This record asks which of 8 crystals that contain silicon has a band gap of 1.645 eV, to within 0.200 eV. The band gap is calculated for one candidate at a time with PBE0@PBE in GPAW. Structures were taken as relaxed with PBEsol prior to the calculations reported here. The mean atomic mass of each candidate is already known and is listed below.

```
candidate  structure  mean atomic mass (u)
ZrSi2N4       P2_1/m                 29.06
SiO2          P3_221                 20.03
ZrSi2N4           Cc                 29.06
SiO2          P6_222                 20.03
Si6Ge7Sn          R3                 56.83
Si7SnC8         P3m1                 25.71
SiO2          C222_1                 20.03
LuTaSi2O8      I-4m2                 45.01
```

Earlier results for crystals that contain silicon show that those with a higher mean atomic mass mostly have a smaller band gap, and this guided the choice of candidates.

A first calculation for LuTaSi2O8 returns 6.304 eV. Too high. Moving to a higher mean atomic mass, the search takes Si6Ge7Sn, at 56.83 u, which returns 1.734 eV. That matches 1.645 eV closely enough, so the search stops after two runs.